# Search of cadmium-doped crystals for a set value of change in volume per atom

The aim is to find which of 15 cadmium-doped crystals has a change in volume per atom of 1.44 %, to within 0.10 %. The change in volume per atom is calculated with PET-OMat-S in UPET, one candidate at a time.

Values of the distance to the site's neighbours for all candidates, obtained in earlier calculations, are collected in the table below.

| candidate | crystal structure | defect | mean distance to neighbours (Å) |
|---|---|---|---|
| AuPS4 | I-4 | Cd-doped, cell of 24 atoms | 2.58 |
| Sc3GaO6 | R-3 | Cd-doped, cell of 40 atoms | 2.28 |
| Al2Ru | Fddd | Cd-doped, cell of 24 atoms | 2.74 |
| In | bcc | Cd-doped, cell of 32 atoms | 3.24 |
| InTl | R-3m | Cd-doped, cell of 32 atoms | 3.39 |
| NaCuO | I4/mmm | Cd-doped, cell of 36 atoms | 2.16 |
| ScMnAsO | P4/nmm | Cd-doped, cell of 32 atoms | 2.50 |
| ScGaN2 | R-3m | Cd-doped, cell of 28 atoms | 2.34 |
| GaInS3 | R32 | Cd-doped, cell of 30 atoms | 2.70 |
| LaPd2As2 | I4/mmm | Cd-doped, cell of 25 atoms | 2.72 |
| TiAlCu2 | Heusler | Cd-doped, cell of 32 atoms | 2.69 |
| AlIn2Sb3 | P3m1 | Cd-doped, cell of 24 atoms | 2.85 |
| VAl3O6 | R3 | Cd-doped, cell of 40 atoms | 2.26 |
| ScAl3O6 | R3 | Cd-doped, cell of 40 atoms | 2.30 |
| ScAl2GaN4 | Pm | Cd-doped, cell of 32 atoms | 2.22 |

In earlier results for cadmium-doped crystals, a smaller change in volume per atom was mostly found where the distance to the site's neighbours was larger. This relation, limited to cadmium-doped crystals, is used to select candidates. For Cd-doped ScGaN2, the first candidate, the change in volume per atom comes out at 1.27 %. This is too low, so the next candidate has a smaller distance to the site's neighbours: Cd-doped Sc3GaO6, with 2.28 Å. It gives 2.71 %. The value is too high. A crystal with a larger distance to the site's neighbours is taken next, Cd-doped ScAl3O6 (2.30 Å), and gives 1.37 %. This crystal matches the target within the tolerance and is the one sought.